Which of 8 crystals that contain arsenic has a maximum zone-centre phonon frequency without LO shift of 193.61 cm⁻¹, within 5.00 cm⁻¹? The maximum zone-centre phonon frequency without LO shift is calculated for one candidate at a time with SevenNet-l3i5 in SevenNet 0.13.0.

The table lists the known mean atomic mass of every candidate.

```
candidate,mean atomic mass (u)
Ga3SbAsP (P3m1),72.80
Ru2AsP (Pmc2_1),77.01
InAs (wurtzite),94.87
Ga2In3Sb3As2 (R3m),99.90
Na3AsSe3 (R3c),54.40
Ga3SbAs2 (P3m1),80.13
Ge3Sn3As8 (R3),83.81
Co8Sb3As (P4mm),75.97
```

In earlier results for crystals that contain arsenic, those with a higher mean atomic mass mostly showed a lower maximum zone-centre phonon frequency without LO shift. Candidates are chosen with this in mind.

For InAs, the first candidate, the maximum zone-centre phonon frequency without LO shift comes out as 201.88 cm⁻¹.

Too high, so the search turns to a higher mean atomic mass, choosing Ga2In3Sb3As2 (99.90 u), which gives 193.63 cm⁻¹.

It is thus the crystal sought, found after two runs.